Screening crystals that contain aluminium for a set value of minimum direct gap

Goal: find which of 10 crystals that contain aluminium has a minimum direct gap of 1.7 eV, within 0.1 eV. Candidates are calculated one at a time with AM05 in Quantum ESPRESSO. Relaxation of the structures was done earlier, with PBE.

The mean atomic mass of each candidate is already known:

```
candidate   structure  mean atomic mass (u)
Sc2AlGa3N6         Cm                    34
LaLuAl2O6         R32                    46
LaYAl2O6          R32                    38
La2YAlO6       P4/mmm                    49
Sc2Al3BiO9       Cmmm                    35
Al3Ga2As5       I-4m2                    60
Al2GaAs3         P3m1                    58
Al4Sb3As        P-43m                    69
AlP          wurtzite                    29
Al2InAs2P        Imm2                    58
```

Earlier results for crystals that contain aluminium show that those with a higher mean atomic mass mostly have a smaller minimum direct gap. This guides the choice.

The first calculation, for Sc2Al3BiO9, gives 2.0 eV. This is too high, so next is a crystal with a higher mean atomic mass: LaLuAl2O6, with 46 u. It gives 4.9 eV. With LaLuAl2O6, the value moved away from the target despite the guide, so mean atomic mass does not account for everything. Further candidates follow. Since the value is too high, we pick Al4Sb3As, whose mean atomic mass is higher at 69 u. The result is 0.8 eV. The last two results, joined by a straight line, point to a mean atomic mass near 64 u. Among those left, Al3Ga2As5 at 60 u is closest, and it gives 0.9 eV. Since the value is too low, we pick La2YAlO6, whose mean atomic mass is lower at 49 u. The result is 1.8 eV. The target of 1.7 eV is met, and the search ends with this crystal.